For WMo (Cmmm), we look for the biaxial strain in the (010) plane at which the in-plane stress comes to -2.909 GPa, allowing a deviation of 0.600 GPa. Each run uses PET-OMAD-S in UPET. Calculations are available only at the following settings: -1.5, -0.75, +0.75 and +1.5 %.

The first run, at -1.5 %, gives -6.732 GPa. Recall that more stretching needs more tensile stress. The value so far being too low, the next run takes -0.75 %, and the result is -3.202 GPa. Since this result is within the tolerance of the target, no further run is needed.